In this example we search for a value of the strain along [010] under uniaxial stress. At that value, the volume per atom of Al2GaSb3 (Imm2) should be 29.92 Å³, give or take 0.02 Å³. We use MACE-MPA-0 in MACE 0.3.16 for every run. Only the following settings can be chosen for a run: 0, +0.75, +1.5 and +2.25 %.

At +0.75 %, the first calculation yields 29.98 Å³. The current value is too high. Here the physics helps, since stretching a crystal usually gives it more volume. The next setting is therefore 0 %. It gives 29.88 Å³. Look at 0 % and +0.75 %. No other setting lies between them. The target of 29.92 Å³ falls between their results. But both results miss the tolerance. So the search ends with 0 % as the closest, at 29.88 Å³. Drawing a straight line between the two results gives about +0.30 %.